The task was to set the biaxial strain in the (0001) plane so that WSe2 (P6_3/mmc) had a density of 9.537 g/cm³, within 0.020 g/cm³. Calculations with GFN1-xTB in tblite 0.8.0 answered it. We could run the calculations at 0, +1, +2 and +3 % and at no other settings.

The first run was at 0 %. It gave 10.036 g/cm³. Stretching a crystal usually lowers its density. The value so far was too high, so this fixed the side to search. We ran +1 % and obtained 9.867 g/cm³. We drew a straight line through the last two results. It hit the target near +3.0 %. We ran the closest setting, +3 %, and got 9.546 g/cm³. The result was close enough to the target of 9.537 g/cm³. The search ended after three runs.